# Searching crystals that contain cobalt for a target formation energy

The question here is which of 14 crystals that contain cobalt has a formation energy of 0.372 eV/atom, within 0.040 eV/atom, with the formation energy calculated for one candidate at a time at the PBE level in SIESTA. Each candidate's mean atomic mass, known from the outset, is collected in the table that follows.

| candidate | mean atomic mass (u) |
|---|---|
| CoIr2Si6 (Immm) | 67.99 |
| TaCo5IrMo (Amm2) | 95.47 |
| Co2Rh2Ru (I4/mmm) | 84.95 |
| Co2NiPd (Pmmm) | 70.74 |
| Al4CoRh (R-3m) | 44.96 |
| Li4Co3MoP4 (Amm2) | 35.37 |
| CoNi3O6 (R3) | 33.10 |
| ScCoO3 (R-3c) | 30.38 |
| Ti2Co3Mo3 (Amm2) | 70.05 |
| Fe2CoPd (I4/mmm) | 69.26 |
| Fe2CoPt (Cmmm) | 91.43 |
| InCo2Sb (P2_1) | 88.61 |
| VCo2Si (Heusler) | 49.22 |
| CoNiSi2 (Pmn2_1) | 43.45 |

For crystals that contain cobalt, earlier results show that the mean atomic mass and the formation energy mostly rise together, with a higher mean atomic mass usually coinciding with a higher formation energy, and the search made use of this. Calculated first, Co2NiPd has a formation energy of 0.068 eV/atom. Because the last value is too low, InCo2Sb is chosen next for its higher mean atomic mass of 88.61 u, yielding 0.357 eV/atom. This crystal is therefore the one that was sought, and the search ended there.